## Screening crystals of space group P-3m1 that contain carbon for a target value of the electron mean free path at 300 K

Using r2SCAN in the unnamed plane-wave code, the electron mean free path at 300 K is calculated for one candidate after another, in order to find which of 8 crystals of space group P-3m1 that contain carbon reaches 2.6 nm within 0.1 nm. The values of Fermi velocity from earlier calculations are collected in the following table.

| candidate | mean Fermi velocity (×10⁵ m/s) |
|---|---|
| VMoC2 | 3.0 |
| WMoC2 | 3.7 |
| VWC2 | 3.4 |
| TaVC2 | 3.6 |
| Zr2CN | 5.4 |
| TiNbC2 | 5.2 |
| TiMoC2 | 3.5 |
| Zr2PC | 3.3 |

Among crystals of space group P-3m1 that contain carbon, a higher Fermi velocity has in earlier results mostly gone with a longer electron mean free path at 300 K, and the search is guided accordingly.

The first candidate is WMoC2, whose electron mean free path at 300 K comes out as 5.5 nm.

To lower the result, the search moves to a lower Fermi velocity: VMoC2, with 3.0 ×10⁵ m/s, gives 1.8 nm.

A straight line through the last two results puts the target at a Fermi velocity of about 3.2 ×10⁵ m/s. Of the crystals left, Zr2PC comes nearest, with 3.3 ×10⁵ m/s. It gives 1.7 nm.

The rule of thumb fails for Zr2PC, whose result moved away from the target. The Fermi velocity is thus not decisive on its own, and further candidates are calculated. As the value falls short of the target, the next candidate should have a higher Fermi velocity. This is TiMoC2, at 3.5 ×10⁵ m/s, which gives 2.6 nm.

This crystal is therefore the one sought, and the search ends.